**Search among crystals of the Cu3Au type for a crystal with a given longitudinal speed of sound**

Which of 13 crystals of the Cu3Au type has a longitudinal speed of sound of 4.231 km/s within 0.100 km/s? The longitudinal speed of sound is calculated with PBE in CP2K, one candidate at a time.

The table lists the mean nearest-neighbour distance of each candidate from previous calculations.

| candidate | mean nearest-neighbour distance (Å) |
|---|---|
| TiAl3 | 2.813 |
| ScPd3 | 2.839 |
| NbCo3 | 2.575 |
| NbIr3 | 2.770 |
| NbRh3 | 2.758 |
| Ti3Au | 2.878 |
| YIn3 | 3.294 |
| Au3Pd | 2.899 |
| RhRu3 | 2.705 |
| La3Sn | 3.608 |
| VZn3 | 2.709 |
| Ti3Hg | 2.928 |
| Ru3Sb | 2.805 |

For crystals of the Cu3Au type, earlier results indicate that the longitudinal speed of sound is mostly lower where the mean nearest-neighbour distance is larger. This guides the choice.

We start with ScPd3, whose longitudinal speed of sound comes out as 4.954 km/s. This is too high, so a crystal with a larger mean nearest-neighbour distance follows: Ti3Hg (2.928 Å), which gives 4.736 km/s. Being too high, the result calls for a larger mean nearest-neighbour distance. YIn3, with 3.294 Å, gives 3.480 km/s. The search ended with no match. The guiding rule and the results so far place the mean nearest-neighbour distance of the wanted crystal between 2.928 Å and 3.294 Å. No untried candidate lies in this interval. Closest result: Ti3Hg, with 4.736 km/s.